**Reaching a wanted lattice parameter c in TaNbN2 (C2/m): a scan of the pressure**

At which pressure does the lattice parameter c of TaNbN2 (C2/m) come to 5.4516 Å, within 0.0020 Å? This is answered with calculations using r2SCAN in VASP 6.6.1. The choice is limited to 0, 1.5, 3 and 6 GPa, because runs were possible only at these settings.

Starting at 0 GPa gives a value of 5.4607 Å. Up to this point the value was too high. It is known that pressure usually shortens the lattice parameters, so the search moved to 3 GPa and obtained 5.4421 Å. The last two runs give a linear estimate of about 1.5 GPa. The nearest setting to this is 1.5 GPa, where the result is 5.4515 Å. This is within the tolerance, so the search ended after three runs.